The goal is an in-plane stress of -5.430 GPa for Ni3Pt (Cu3Au type), within 0.700 GPa. We vary the biaxial strain in the (110) plane and calculate each setting with PET-OMat-S in UPET. We pick the answer from -2, -1, +1 and +2 %, because those are the only settings we can run.

We start at -1 % and get -3.667 GPa.

So far the result is too high. We know that more stretching needs more tensile stress, so the next run uses -2 % and gives -7.414 GPa. No setting reaches -5.430 GPa within the tolerance. The target lies between the results for -2 % and -1 %, but neither comes close enough. The closest is -1 %, with -3.667 GPa. A straight line between the two results reaches -5.430 GPa at about -1.5 %.